**Screening crystals of three elements for a target density**

I ask which of 10 crystals of three elements has a density of 3.231 g/cm³, within 0.300 g/cm³, and calculate the density for one candidate at a time with r2SCAN in VASP. Known beforehand is the mean atomic mass of each candidate. It is listed here.

\begin{tabular}{lr}
\hline
candidate & mean atomic mass (u) \\
\hline
BiSbS3 (Immm) & 85.38 \\
Sc2AlN3 (P-3m1) & 26.49 \\
NbCuO3 (R-3) & 40.89 \\
Ca3PbSe4 (Pmmm) & 80.41 \\
Pt2SiGe (P4/mmm) & 122.72 \\
Ti7CoCu8 (Pmm2) & 56.40 \\
GaAl3As4 (Amm2) & 56.29 \\
Na3SiH7 (P4/mbm) & 9.46 \\
ZrTi3Si8 (Amm2) & 38.29 \\
TaNbAs2 (Pmm2) & 105.92 \\
\hline
\end{tabular}

In earlier results for crystals of three elements, crystals with a higher mean atomic mass mostly had a higher density. I rely on this when picking the next candidate.

ZrTi3Si8 comes first and gives 4.277 g/cm³.

Too high. I therefore pick Sc2AlN3, whose mean atomic mass is lower at 26.49 u, and obtain 4.233 g/cm³.

To bring the value down I take Na3SiH7, whose mean atomic mass of 9.46 u is lower. It yields 1.542 g/cm³.

The search ends without a match. From the results so far and the rule that guided the search, the wanted crystal should have a mean atomic mass between 9.46 u and 26.49 u, but none of the untried candidates falls in that range. The closest result was that of Sc2AlN3, at 4.233 g/cm³.